Adjusting biaxial strain in the (11-20) plane to reach a set mean nearest-neighbour distance for Al3CoCu (P3m1)

At which biaxial strain in the (11-20) plane does the mean nearest-neighbour distance of Al3CoCu (P3m1) come to 2.3881 Å, within 0.0030 Å? This is determined by calculations with CHGNet 0.3.0 in the chgnet package. No settings other than -2, -1, 0, +1 and +2 % can be run.

The first run, at 0 %, gives 2.4386 Å.

Status: the value is too high. It is known that stretching a crystal usually moves its atoms apart. Setting -2 % lies on the side this indicates, and its result is 2.3891 Å.

That meets the target of 2.3881 Å within the set tolerance, so no further runs are needed.